To find a crystal with a maximum zone-centre phonon frequency without LO shift of 231 cm⁻¹ (tolerance 30 cm⁻¹) among 13 crystals of three elements, we calculated candidates individually with r2SCAN in VASP.

Below, the candidates are listed together with their bulk modulus, taken from earlier calculations.

```json
[
  {"candidate": "In4SbP3", "structure": "Amm2", "bulk modulus (GPa)": 60},
  {"candidate": "YSc4N5", "structure": "I4/m", "bulk modulus (GPa)": 199},
  {"candidate": "VGaO4", "structure": "Cmcm", "bulk modulus (GPa)": 112},
  {"candidate": "ScInTe2", "structure": "R-3m", "bulk modulus (GPa)": 34},
  {"candidate": "Al4P3N", "structure": "P-43m", "bulk modulus (GPa)": 109},
  {"candidate": "BaCu2S2", "structure": "I4/mmm", "bulk modulus (GPa)": 70},
  {"candidate": "Al2InSb3", "structure": "P3m1", "bulk modulus (GPa)": 52},
  {"candidate": "In3AsP2", "structure": "I-4m2", "bulk modulus (GPa)": 65},
  {"candidate": "TiCo2Sn", "structure": "Heusler", "bulk modulus (GPa)": 172},
  {"candidate": "Cd6TeS5", "structure": "P31m", "bulk modulus (GPa)": 57},
  {"candidate": "NbV3C4", "structure": "Pm-3m", "bulk modulus (GPa)": 312},
  {"candidate": "SiCO4", "structure": "F-43m", "bulk modulus (GPa)": 192},
  {"candidate": "YPdGe", "structure": "half-Heusler", "bulk modulus (GPa)": 96}
]
```

In earlier results for crystals of three elements, those with a higher bulk modulus were mostly found to have a higher maximum zone-centre phonon frequency without LO shift, and the candidates were selected accordingly. With In4SbP3 as the first candidate, the maximum zone-centre phonon frequency without LO shift is 308 cm⁻¹. With the value above the target, we turned to ScInTe2, whose bulk modulus is lower at 34 GPa, giving 236 cm⁻¹. This crystal is therefore the one sought, and the search ended after two runs.